# Search among crystals of the CsCl type for a given lattice parameter a

The question is which of 9 crystals of the CsCl type has a lattice parameter a of 3.1664 Å, within 0.0200 Å. The lattice parameter a is calculated with LDA in VASP 6.6.1, one candidate after the other. For all candidates, the mean atomic mass is known in advance:

```
candidate  mean atomic mass (u)
ScCu                       54.3
SnTe                      123.2
SnSe                       98.8
SnS                        75.4
InPd                      110.6
LaTe                      133.3
LiSc                       25.9
LaBe                       74.0
BaS                        84.7
```

The search relies on a rule for crystals of the CsCl type. From earlier results, those with a higher mean atomic mass mostly show a larger lattice parameter a.

First candidate: InPd. Result: 3.2189 Å. Too high. We pick a candidate with a lower mean atomic mass, SnSe (98.8 u). The result is 3.5783 Å. The result for SnSe does not follow the rule of thumb. So mean atomic mass does not explain everything. The search continues. Since the value is too high, ScCu is calculated next for its lower mean atomic mass of 54.3 u. The result is 3.1688 Å. The target is met by ScCu, with 3.1688 Å, after three runs.